For SiGe (Pmma), the task is to find the strain along [001] under uniaxial stress at which the mean nearest-neighbour distance comes to 2.4555 Å, give or take 0.0005 Å. The runs were done with GFN1-xTB in tblite. One thing to be aware of is that the setting cannot be varied freely. Runs are possible at 0, +1.2, +2.4 and +3.6 % and at no other values.

I started at +2.4 %, which gives 2.4518 Å. The current result is too low, and stretching a crystal usually moves its atoms apart. Putting those two together, the next setting to try was +3.6 %. It gave 2.4556 Å. That is within the tolerance, so the search stops here.